# Screening band gaps of crystals that contain indium

Which of 11 crystals that contain indium has a band gap of 1.92 eV, within 0.10 eV? Candidates are calculated one at a time with HSE06 in the unnamed plane-wave code. No relaxation was part of these runs. The structures had already been relaxed with r2SCAN. Already available for every candidate is the mean atomic mass, listed here.

```
candidate          mean atomic mass (u)
InTlS2 (I4/mcm)                    95.8
GaIn2Sb3 (I-4m2)                  110.8
GaInO3 (R-3c)                      46.5
InAg6Sn (Fm-3m)                   110.1
AlGa3InAs5 (R3m)                   72.6
Al3GaInN5 (R3m)                    33.6
In5As2P3 (Cm)                      81.7
In8Ag3Au (Pm-3m)                  119.9
GaIn3Cd2O8 (R-3m)                  54.8
Sc3AlInN5 (R3m)                    34.7
Al2Ga3InP6 (Cm)                    47.0
```

Within crystals that contain indium, earlier results mostly pair a higher mean atomic mass with a smaller band gap. The selection follows this. Starting with Al2Ga3InP6, the result is 1.25 eV. With the value too low, Al3GaInN5 comes next for its lower mean atomic mass of 33.6 u, and it gives 2.26 eV. A linear estimate from the last two results places the target near a mean atomic mass of 38.1 u. The closest remaining candidate is Sc3AlInN5 (34.7 u), which gives 1.99 eV. This is the crystal we were looking for, so the search stops here.